CaO (rock salt): solving for the pressure that yields a given density

At what pressure does CaO (rock salt) reach a density of 3.42 g/cm³, to within 0.01 g/cm³? To find out, we run rigid-ion Morse calculations in LAMMPS at several settings. The set of settings that can be run is fixed to 0, 3, 6 and 9 GPa.

The first run, at 3 GPa, gives 3.50 g/cm³.

Running 0 GPa next gives 3.42 g/cm³. This setting was chosen because the value was too high and pressure raises the density. This meets the target within the tolerance. The search took two runs in total.